**Pressure and the volume per atom of LaCu2 (P6/mmm)**

The aim is to find the pressure at which the volume per atom of LaCu2 (P6/mmm) reaches 19.101 Å³, within 0.100 Å³. This is determined by calculations with PBEsol in Quantum ESPRESSO. Runs are restricted to the settings 0, 2.5, 5, 7.5 and 10 GPa.

The initial run is made at 0 GPa and gives 19.695 Å³. At this stage the result was too high. It is known that pressure lowers the volume per atom. Accordingly, the search moved to 2.5 GPa, where the calculated value was 19.093 Å³. As this is within the tolerance of the target value, no further runs were made. The search required two runs. Interpolation between the runs places exactly 19.101 Å³ at about 2.47 GPa.